### Target band gap within crystals that contain magnesium

This search goes through 14 crystals that contain magnesium, one at a time, until one shows a band gap of 5.05 eV within 0.20 eV. Method: HSE06 in the unnamed code. From earlier calculations, volume per atom for each candidate is as follows.

| candidate | structure | volume per atom (Å³) |
|---|---|---|
| MgCN2 | R-3m | 10.91 |
| MgTe | NiAs type | 26.09 |
| Mg2VO3 | Immm | 9.50 |
| MgGaInO4 | R3m | 11.59 |
| Sr2MgS3 | P-3m1 | 23.89 |
| MgTe | rock salt | 26.06 |
| Mg2Zn3SeS4 | I-4m2 | 21.66 |
| MgCdSe2 | P-3m1 | 21.92 |
| MgHgTe2 | I-42d | 34.52 |
| MgInAgSe3 | Cm | 27.67 |
| MgWSe4 | P2/c | 23.61 |
| MgCu2SiSe2S2 | Fmm2 | 20.49 |
| MgP2O6 | C2/m | 11.41 |
| Mg2AlAgS4 | I-42m | 22.06 |

Among crystals that contain magnesium, a larger volume per atom has mostly gone with a smaller band gap in earlier results, so that guides which candidate to try.

A first calculation for MgCu2SiSe2S2 gives 2.40 eV. To raise the result, the next crystal has a smaller volume per atom: MgCN2, at 10.91 Å³. Its calculation gives 5.15 eV. Close enough to 5.05 eV, so this crystal is the one looked for.